Setting the volume per atom of Ta5Al2C3 (R-3m) by varying the pressure

Sought: the pressure that brings the volume per atom of Ta5Al2C3 (R-3m) to 12.94 Å³, within 0.05 Å³. Each run uses SevenNet-l3i5 in SevenNet. Only the settings 0, 4, 8 and 16 GPa are available for calculation, and no values in between can be run.

Starting at 0 GPa, the result is 13.86 Å³. It is known that pressure lowers the volume per atom. Because the current value is too high, the next run used 8 GPa and obtained 13.34 Å³. Drawing a straight line through the last two results puts the target near 14.2 GPa. The run at 16 GPa, the nearest setting, gives 12.92 Å³. Since the result is within the tolerance, the search ends.